Which of the 12 germanium-doped crystals has a substitution energy of -1.4 eV, to within 0.1 eV? The substitution energy is calculated for one candidate at a time with PET-OMat-S in UPET.

Values of change in volume per atom from earlier calculations are available for all candidates:

```
candidate  crystal structure                                                                defect  change in volume (%)
Al3SbAsP                P3m1  Ge-doped, +2.4% biaxial strain in the (0001) plane, cell of 24 atoms                 -0.32
Al4As3P                 Pmm2                                            Ge-doped, cell of 32 atoms                  0.56
Cu4SbAs                 P4mm                                            Ge-doped, cell of 24 atoms                 -0.34
Al3AsP2                 P3m1                                            Ge-doped, cell of 24 atoms                  0.39
CdAg2SiS4             Pmn2_1                                            Ge-doped, cell of 32 atoms                  0.90
AlIn2As3                Imm2                                            Ge-doped, cell of 30 atoms                  0.66
PbO2                    Pa-3                                            Ge-doped, cell of 48 atoms                 -2.47
AlGaO3                   R32                                            Ge-doped, cell of 40 atoms                 -0.67
Hf3As2S3               P-62m                                            Ge-doped, cell of 24 atoms                  0.10
YScInN3                 Imm2                                            Ge-doped, cell of 30 atoms                 -0.38
AlGaInP3                P3m1                                            Ge-doped, cell of 24 atoms                 -2.10
LiPF6                    R-3    Ge-doped, +3% biaxial strain in the (0001) plane, cell of 32 atoms                  2.19
```

The choice of candidate is guided by earlier results for germanium-doped crystals: in these, the change in volume per atom and substitution energy mostly rise together, so a larger change in volume per atom points to a higher substitution energy. The first candidate is Ge-doped Al3AsP2, with a calculated substitution energy of 1.8 eV. The result lies above the target. We therefore move to a smaller change in volume per atom and try Ge-doped PbO2 (-2.47 %), which gives -1.4 eV. The value is close enough to -1.4 eV, so this is the crystal required.